I search for the strain along [010] under uniaxial stress at which the band gap of ZrPtS4 (P2/m) comes to 0.442 eV, accepting a deviation of 0.006 eV. Each run is an LDA calculation in GPAW 26.7.0. I did not relax the structures again, as this had been done beforehand with PBE+D3(BJ). I can only carry out calculations at -1.2, 0, +1.2 and +2.4 % and at no other setting.

Starting at +1.2 %, I get 0.403 eV. The result falls short of the target. I do not yet know the direction, so I try +2.4 % next, giving 0.359 eV. A linear estimate from the last two runs puts the target at about +0.1 %. I use the nearest setting, 0 %, and obtain 0.441 eV. This satisfies the tolerance, so no further run is needed.